The Fermi velocity of InAg3 (Cu3Au type) should reach 12.94 ×10⁵ m/s within 0.01 ×10⁵ m/s. The strain along [111] under uniaxial stress is varied to find the point. Method: LAK, program: VASP 6.6.1. The input structures had been relaxed with r2SCAN first. The available settings are 0, +1.2, +2.4 and +3.6 %. No others can be run.

First setting 0 %. The value comes out as 13.12 ×10⁵ m/s. Run one was at an extreme setting. The value was above the target. Only one direction is left to search. +1.2 % was tried next. Result: 13.05 ×10⁵ m/s.

Drawing a straight line through the two latest runs points to about +3.1 %. So the next run is at +3.6 %, which gives 12.83 ×10⁵ m/s. By a straight line through the last two results, the target lies near +2.4 %. +2.4 % is the closest setting available. It yields 12.94 ×10⁵ m/s. Done. +2.4 %, with 12.94 ×10⁵ m/s. Total: four runs.